Screening crystals that contain lead for a target mean nearest-neighbour distance

Among 11 crystals that contain lead, which one has a mean nearest-neighbour distance of 2.94 Å to within 0.05 Å? I find out by calculating candidates one by one with r2SCAN, in VASP 6.6.1.

I list the candidates with their mean atomic mass, which is known in advance.

```
candidate,mean atomic mass (u)
CaPbBi2 (P4/mmm),166.3
Zn2PbTe2Se (Cm),112.0
HgPb2B2O6 (R-3m),66.6
Pb5Te3Se2 (R-3m),157.7
BaSr2PbO (P4/mmm),107.2
K2CuPbI6 (Fm-3m),111.0
Nb6PbS16 (Amm2),55.5
Cu2PbO2 (I4_1/amd),73.3
ZnPbTeSe (P3m1),119.8
FePb2 (I4/mcm),156.7
Ge3Sn5Pb4 (P3m1),136.7
```

Earlier results for crystals that contain lead show that those with a higher mean atomic mass mostly have a larger mean nearest-neighbour distance, and I use this to guide the choice. The first candidate is Pb5Te3Se2, and its mean nearest-neighbour distance comes out as 3.18 Å. The value exceeds the target. Next comes Ge3Sn5Pb4, with a lower mean atomic mass of 136.7 u, and it gives 2.77 Å. Drawing a straight line through the two latest results, I expect the target at a mean atomic mass of roughly 145.4 u. Among those left, FePb2, at 156.7 u, is nearest, and I obtain 2.91 Å. This crystal meets the target of 2.94 Å, so the search ends here.